Calculations with MACE-MPA-0 in MACE were performed for one candidate at a time, to identify which of 10 crystals of space group Cm that contain carbon has a bulk modulus of 111.62 GPa within 10.00 GPa. For each candidate, the volume per atom is available from earlier calculations and is given in the following table.

| candidate | volume per atom (Å³) |
|---|---|
| Si11GeSn2C2 | 19.1 |
| Si2Ge4Sn3C | 23.3 |
| TaNb4VC2N4 | 10.8 |
| HfSi3Ge2C2 | 14.9 |
| Hf2Ta3MoC6 | 11.5 |
| Zr3W3C5 | 12.5 |
| Hf2Ta3CrC6 | 11.2 |
| Ta3Si4Ge2C5 | 12.6 |
| Hf2Ta3WC6 | 11.4 |
| NaLi2C3N3O3 | 13.2 |

Within crystals of space group Cm that contain carbon, earlier results link a larger volume per atom to a lower bulk modulus in most cases. The candidates were chosen on this basis.

1. First, Zr3W3C5 was calculated. The result is 245.54 GPa.
2. This is above the target, so a crystal with a larger volume per atom was chosen next: HfSi3Ge2C2, whose volume per atom is 14.9 Å³. It gives 105.69 GPa.

The result matches the target of 111.62 GPa within the tolerance, so this is the crystal sought.